Adjusting biaxial strain in its plane to set the electron affinity of Tl2O (single layer)

The question was at which biaxial strain in its plane the electron affinity of Tl2O (single layer) reached 3.730 eV, within 0.020 eV. It was answered with HSE06@PBE calculations in GPAW. The crystal structures had been relaxed with r2SCAN before these calculations. Runs were available for -3, -1.5, 0, +1.5 and +3 %, and only for these.

The first run, at 0 %, gave 3.843 eV. A second run was made at +1.5 %, because the value was too high and one run did not show the direction. This run gave 3.732 eV. Since this met the target within the tolerance, the search was complete after two runs.